For Li2TaPO6 (P4/m), the pressure is varied until the band gap reaches 3.71 eV within 0.01 eV. All runs use HSE06@PBE in GPAW. The crystal structures were relaxed beforehand with a different method, PBE. Only the settings 0, 2, 4 and 8 GPa are supported for runs.

A first calculation at 0 GPa gives 3.67 eV. Only settings on one side of the first run remain, since that run sat at the end of the range and fell below the target. Running 2 GPa gives 3.71 eV. That lies within the tolerance, which ends the search.